### Screening crystals of space group P-3m1 for a chosen formation energy

The task: find which of 13 crystals of space group P-3m1 reaches a formation energy of -0.83 eV/atom, within 0.04 eV/atom, calculating one candidate at a time with LDA in SIESTA 5.4.2.

The mean nearest-neighbour distance of the candidates, taken from earlier calculations, is listed below.

```
candidate	mean nearest-neighbour distance (Å)
HfSnSe2S2	2.616
LiInI4	2.949
Pb2Bi2Te5	3.066
Pt2Bi2Te5	2.856
PtSnS4	2.481
WMoN2	2.141
Al2GaInS6	2.389
Zn2Ga2S5	2.410
Pb3SeS2	2.961
NbVN2	2.094
GeSn3Se8	2.664
Nb2CS2	2.317
BaGa3Au2	2.740
```

For crystals of space group P-3m1, earlier results link a larger mean nearest-neighbour distance to a higher formation energy in most cases, which guides the choice of candidate. The search starts with Pb3SeS2: -0.67 eV/atom. This is more than the target, which points toward a smaller mean nearest-neighbour distance. BaGa3Au2, with 2.740 Å, gives -0.45 eV/atom. The result for BaGa3Au2 moved away from the target, against the rule of thumb, so the mean nearest-neighbour distance is not all that counts. The search goes on. As the result lay above the target, PtSnS4 was taken next for its smaller mean nearest-neighbour distance of 2.481 Å, and it gave -0.64 eV/atom. A straight line through the last two results puts the target at a mean nearest-neighbour distance of about 2.222 Å. Of the crystals left, WMoN2 comes nearest (2.141 Å), and it gives -0.95 eV/atom. The last two results, joined by a straight line, suggest a mean nearest-neighbour distance of about 2.273 Å. Among the rest, Nb2CS2 (2.317 Å) is nearest. It gives -1.14 eV/atom. Nb2CS2 does not follow the rule of thumb: its result is further from the target. Other factors besides the mean nearest-neighbour distance play a part, and the search continues. Since the result is too low, the next candidate has a larger mean nearest-neighbour distance: Zn2Ga2S5, at 2.410 Å, giving -0.81 eV/atom. Zn2Ga2S5 gives -0.81 eV/atom, which meets the target.